### Ti5CN4 (R-3m): setting the volume per atom through the choice of biaxial strain in the (0001) plane

Which biaxial strain in the (0001) plane brings the volume per atom of Ti5CN4 (R-3m) to 9.572 Å³, within 0.020 Å³? Calculations with PET-OMAD-S in UPET can answer this. Calculations can only be run at the following settings: -2, -1, 0, +1 and +2 %.

At 0 %, the calculation gives 9.392 Å³. At this point the result is too low. It is known that stretching a crystal usually gives it more volume, so the search moves to +2 %. This gives 9.624 Å³. The target lies between the results at 0 % and +2 %, so the next run was at +1 %, between the two. It gave 9.507 Å³. Between +1 % and +2 %, two adjacent settings, the result passes the target of 9.572 Å³, but neither lies within the tolerance. The search therefore concludes without a match. The nearest result is that of +2 %, at 9.624 Å³, and a straight line between the two results suggests the target would be reached at approximately +1.6 %.